One by one, 13 crystals that contain zinc are calculated with PBEsol in VASP, with the goal of finding a formation energy of -0.7287 eV/atom within 0.0900 eV/atom.

Earlier calculations provide the mean nearest-neighbour distance for all of the candidates, summarised in the table that follows.

```
candidate     structure  mean nearest-neighbour distance (Å)
MgZn2CdO4            Pm                                1.992
ZnCdHg2Te4           Cm                                2.735
MgZnCu2O4          P3m1                                1.939
Zn3Te2Se         I4/mmm                                2.679
ZnCdSiTe4          Ama2                                2.582
MgZnCd2         Heusler                                2.915
ZnGeN2              R3m                                1.873
MgV2ZnO6           Amm2                                1.819
Li2ZnAl         Heusler                                2.657
Zn2Cd2Te2SeS       P3m1                                2.495
Zn4HgTe5            R3m                                2.644
Zn5SnS6            P3m1                                2.349
Sr2ZnMoO6         Fm-3m                                2.099
```

Within crystals that contain zinc, earlier results link a larger mean nearest-neighbour distance to a higher formation energy in most cases, which offers a guide for the search. The search starts with Sr2ZnMoO6, whose formation energy is found to be -2.4520 eV/atom. Being below the target, this result leads us to MgZnCd2, which has a larger mean nearest-neighbour distance of 2.915 Å. The calculation returns 0.0240 eV/atom. From a linear estimate based on the last two results, the target should lie at a mean nearest-neighbour distance near 2.667 Å. The nearest remaining candidate, Li2ZnAl at 2.657 Å, gives -0.1080 eV/atom. This is too high, so a crystal with a smaller mean nearest-neighbour distance is chosen next: Zn5SnS6, with a mean nearest-neighbour distance of 2.349 Å. It gives -0.6808 eV/atom. Since this result falls within the tolerance, this is the crystal that was sought, found after four runs.